**Screening crystals that contain germanium by maximum zone-centre phonon frequency without LO shift: a guide for beginners**

In this example we have 16 crystals that contain germanium and want to find one whose maximum zone-centre phonon frequency without LO shift is 825.5 cm⁻¹, within 30.0 cm⁻¹. The maximum zone-centre phonon frequency without LO shift is calculated for one candidate at a time, using PBEsol in VASP 6.6.1.

For each candidate we also know the bulk modulus from previous calculations. These values are collected in the following table.

| candidate | structure | bulk modulus (GPa) |
|---|---|---|
| HfGeTe | P4/nmm | 105.67 |
| La2SiGe | Amm2 | 69.91 |
| ZrGeO4 | Cmmm | 218.62 |
| HfTaGe2 | P4/mmm | 145.72 |
| NbRhGe | half-Heusler | 192.56 |
| TiSi4GeN8 | F-43m | 274.31 |
| HfGeSn2O8 | Pmmm | 205.11 |
| Si2GeSnO8 | Cmm2 | 245.80 |
| GeC | wurtzite | 185.77 |
| GePbC2 | P-4m2 | 135.52 |
| GeCS4 | I-4 | 35.06 |
| SrZnCuGe2 | I-4m2 | 73.33 |
| Zn2GeSn2O8 | C2/m | 51.63 |
| BeGeN2 | I-42d | 202.34 |
| TiGeO4 | Pmmm | 225.28 |
| SrAg2Ge2 | I4/mmm | 72.87 |

Earlier results for crystals that contain germanium show that those with a higher bulk modulus mostly have a higher maximum zone-centre phonon frequency without LO shift as well, and we can use this to guide our choice. A first calculation for NbRhGe gives 246.8 cm⁻¹. The result is too low. Following our rule, we turn to TiSi4GeN8, which has a higher bulk modulus of 274.31 GPa, and obtain 950.9 cm⁻¹. A linear estimate from the last two results gives a bulk modulus of about 259.75 GPa. The closest remaining candidate is Si2GeSnO8, at 245.80 GPa. The result is 864.6 cm⁻¹. From a linear estimate based on the last two results, the target lies at a bulk modulus of about 232.88 GPa. Among those left, TiGeO4 is nearest (225.28 GPa) and gives 820.9 cm⁻¹. With this result we have found the crystal we were after, and no further calculations are needed. In total, the search for 825.5 cm⁻¹ took four runs.